Which strain along [010] under uniaxial stress brings the transverse strain of InPO4 (Pnma) to -0.33 %, within 0.06 %, was established by successive PET-OMAD-S calculations with UPET. Only the settings -2.4, -1.2, +1.2 and +2.4 % can be examined, as the runs are restricted to these values.

Starting at -1.2 %, the calculation gives 0.30 %. It is known that a crystal that is stretched in one direction usually shrinks across it. As the result so far was too high, the search continued with +2.4 %, yielding -0.61 %. From the last two runs, a linear estimate puts the target at roughly +1.3 %. The closest setting that can be used is +1.2 %, where the value is -0.31 %. This is close enough to the target of -0.33 %, and the search ended after three runs.